We search 16 films with (11-20) faces that contain sulfur for an ionisation energy of 4.21 eV within 0.08 eV, computing one candidate at a time with PBE in VASP 6.6.1.

We start from known values. The next table gives the mean nearest-neighbour distance of each candidate from earlier work.

| candidate | crystal structure | film | mean nearest-neighbour distance (Å) |
|---|---|---|---|
| ZnCd2SeS2(11-20) | P3m1 | 8.3 Å | 2.44 |
| Cd2TeS(11-20) | R3m | 6.7 Å | 2.60 |
| KBiS2(11-20) | R-3m | 6.2 Å | 2.88 |
| Cd3TeSeS(11-20) | P3m1 | 8.8 Å | 2.61 |
| Mg2ZnCdS4(11-20) | P3m1 | 10.1 Å | 2.40 |
| Zn4CdTe2S3(11-20) | R3m | 6.2 Å | 2.39 |
| MgZn3SeS3(11-20) | R3m | 3.9 Å | 2.30 |
| ScCuS2(11-20) | P3m1 | 3.8 Å | 2.30 |
| MgZn4SeS4(11-20) | R3m | 5.9 Å | 2.33 |
| Mg4CdS5(11-20) | R3m | 6.1 Å | 2.41 |
| KScTeS(11-20) | R3m | 6.1 Å | 2.74 |
| Zn3Cd2SeS4(11-20) | R3m | 4.0 Å | 2.35 |
| Zn3Se2S(11-20) | P3m1 | 4.0 Å | 2.34 |
| KInS2(11-20) | R-3m | 3.9 Å | 2.69 |
| Be3Se2S(11-20) | – | 11 Å, S at the surface | 2.13 |
| Cd3Hg3Te2S4(11-20) | – | 7 Å, S at the surface | 2.64 |

Past results for films with (11-20) faces that contain sulfur guide the search. In these crystals a larger mean nearest-neighbour distance mostly means a lower ionisation energy.

Mg4CdS5(11-20) comes first, with an ionisation energy of 6.03 eV. To bring the value down, you take KScTeS(11-20), with a larger mean nearest-neighbour distance (2.74 Å), and obtain 4.28 eV. The value is close enough to 4.21 eV, so this crystal is the answer.